The question addressed here is at which biaxial strain in the (010) plane the density of ZrTiSi4 (C2/m) comes to 4.49 g/cm³, allowing a deviation of 0.01 g/cm³. Calculations with PET-MAD-S 1.6, run in UPET 0.3.1, are used to answer it. Because runs are possible only at -1, -0.5, 0, +0.5 and +1 %, any setting outside this list lies beyond what the data set can address.

The initial run is made at +0.5 % and gives 4.46 g/cm³. The value so far was too low, and since stretching a crystal usually lowers its density, the search moved to -0.5 %, which gave 4.52 g/cm³. A linear estimate from the last two runs places the target near 0.00 %, so the next run is made at the nearest available setting, 0 %. It yields 4.49 g/cm³. This is within the tolerance of the target, so the search ended here after three runs.